# A target ionisation energy among films that contain cadmium

Which of 11 films that contain cadmium has an ionisation energy of 5.92 eV? A deviation of up to 0.03 eV is accepted. The ionisation energy is computed with r2SCAN in VASP, for one crystal after another. Earlier calculations give the band gap for every candidate. They are listed below.

```
candidate           crystal structure    film  band gap (eV)
CdO(001)                     P4_2/mnm   7.2 Å           0.87
Cd5TeSe2S2(100)                 I-4m2   8.6 Å           1.53
Cd3SeS2(11-20)                  P-3m1   7.7 Å           0.59
CdHClO(11-20)                  P6_3mc   3.7 Å           4.02
HgCdTe2(110)                   Pmc2_1  11.9 Å           1.09
CaCd2P2(11-20)                  P-3m1   6.5 Å           0.79
ZnCd2Te2Se(010)                  Imm2   6.6 Å           1.51
ZnCdO2(11-20)                    P3m1  10.1 Å           0.97
Cd3Hg2Se2S3(11-20)                R3m   6.4 Å           1.53
MgCdTe2(11-20)                    R3m   4.6 Å           2.86
MgCd2Te2Se(010)                    Cm   6.7 Å           2.27
```

Earlier results for films that contain cadmium show that those with a larger band gap mostly have a higher ionisation energy. This guides the choice of candidates.

The search begins with MgCd2Te2Se(010), which gives an ionisation energy of 5.81 eV. The value is too low. MgCdTe2(11-20) is calculated next, because its band gap of 2.86 eV is larger. The result is 5.94 eV. The target of 5.92 eV is met by this crystal. The search stops after two runs.